# Adjusting biaxial strain in the (001) plane to reach a set volume per atom for SnPbTeS (Pmm2)

This report covers a search for the biaxial strain in the (001) plane that gives SnPbTeS (Pmm2) a volume per atom of 28.82 Å³ within 0.03 Å³, based on LDA calculations in VASP 6.6.1. The search is confined to -1, -0.5, 0, +0.5 and +1 %, since runs are possible at these settings only.

A first run at -0.5 % gives a value of 28.98 Å³. The result so far is too high, and stretching a crystal usually gives it more volume. On that basis the search continues with -1 %, which returns 28.82 Å³. This is within tolerance of the target, and the search ends.